Adjusting share of Ti replaced by Zr to obtain a given Debye temperature for TiNiGe (half-Heusler)

This section determines the share of Ti replaced by Zr at which TiNiGe (half-Heusler) attains a Debye temperature of 456.3 K, within 3.0 K, using r2SCAN calculations carried out in the unnamed plane-wave code. Calculations are available at 0, 25, 50, 75 and 100 % and at no other settings.

The search opens with a run at 25 %, which gives 486.8 K.
This is too high. Since a single run does not show in which direction to move, a second run is made at 0 %. It gives 504.7 K.
The linear estimate from the last two runs is about 68 %, and the nearest available setting, 75 %, yields 458.3 K.
Since this falls within the tolerance, the search is complete.